A crystal with a chosen density of states near the Fermi level among crystals of two elements

The task in this entry is to find, among 12 crystals of two elements, one whose density of states near the Fermi level is 0.534 states/eV per atom within 0.030 states/eV per atom. Each candidate is calculated separately with PBE in ABINIT 10.8.3. Before these calculations I relaxed the crystal structures with a different method, r2SCAN.

The table below gives the known mean atomic mass of all candidates.

```
candidate  structure  mean atomic mass (u)
CdTe       rock salt                 120.0
NbAg            Pmma                 100.4
NbAg       CsCl type                 100.4
ScBe5         P6/mmm                  15.0
TiAu          P4/nmm                 122.4
ReB2            Pmmn                  69.3
NbRh            Pmma                  97.9
TiCd            R-3m                  80.1
ZnAl           Fd-3m                  46.2
Si3Sn           Pmma                  50.7
NbHg            Pmma                 146.7
TiAg          P4/nmm                  77.9
```

For crystals of two elements, earlier results show that a higher density of states near the Fermi level mostly comes with a higher mean atomic mass. This guides my choice among the candidates.

Beginning with NbRh, I get 1.017 states/eV per atom.

Since the result lies above the target, I choose a candidate with a lower mean atomic mass. It is ZnAl (46.2 u), and the result is 0.351 states/eV per atom.

From the last two results, a straight line points to a mean atomic mass of about 60.4 u. I take ReB2, whose mean atomic mass of 69.3 u is the closest remaining, and get 0.287 states/eV per atom.

The result for ReB2 moved away from the target, against the rule of thumb, so mean atomic mass is not all that counts. I continue the search. To bring the value up I take TiCd, whose mean atomic mass of 80.1 u is higher. It yields 0.916 states/eV per atom.

A linear estimate from the last two results places the target near a mean atomic mass of 73.5 u. The closest remaining candidate is TiAg (77.9 u). It gives 0.510 states/eV per atom.

This crystal fits 0.534 states/eV per atom, and it ends the search after five runs.